## Tuning the change in volume per atom of Zr2Ag (I4/mmm) by pressure

Goal: find the pressure that brings the change in volume per atom of Zr2Ag (I4/mmm) to -3.788 % within 0.200 %, using PBEsol calculations in VASP. The settings open to me are 1.5, 3, 4.5 and 6 GPa. Nothing in between can be run.

Starting point: 3 GPa, with a result of -2.573 %. That is too high, and one run does not tell me which direction to go, so I tried 1.5 GPa next. It gives -1.323 %.

The straight line through the last two results meets the target at about 4.5 GPa. At 4.5 GPa, the closest setting, the result is -3.762 %. That meets the target within tolerance. I ended the search after three runs.